**Searching among crystals that contain titanium for a given formation energy**

The task: find which of 12 crystals that contain titanium reaches a formation energy of -1.7073 eV/atom, within 0.0900 eV/atom, calculating one candidate at a time with PBE in VASP. The table lists the mean nearest-neighbour distance of each candidate from earlier calculations.

```
candidate	structure	mean nearest-neighbour distance (Å)
ZrTiSi2	Pmn2_1	2.54
ZrTiGe2O8	Immm	1.95
KScTi2O6	P4/mmm	2.07
Ti2AlAgO6	P4/mmm	2.04
Ti3VSi4	Pm	2.47
Hf3TiN4	R-3m	2.23
HfTi3N4	Cmmm	2.15
Ti2CoRuSi8	P2/m	2.42
ZrHfTi2O8	P2/m	2.11
TiTl2F6	P-3m1	2.15
TiFePdSi2	I-4m2	2.42
ZrTi2V2N5	Cm	2.05
```

The choice is guided by earlier results for crystals that contain titanium: where the mean nearest-neighbour distance is larger, the formation energy is mostly higher as well. Calculated first, TiTl2F6 gives -2.7755 eV/atom. That is too low, so a crystal with a larger mean nearest-neighbour distance comes next: Ti2CoRuSi8, with 2.42 Å. It gives -0.3506 eV/atom. Linear estimate from the last two results: a mean nearest-neighbour distance of about 2.27 Å. Next is Hf3TiN4, nearest at 2.23 Å, giving -1.7359 eV/atom. The search therefore ends here with the crystal sought.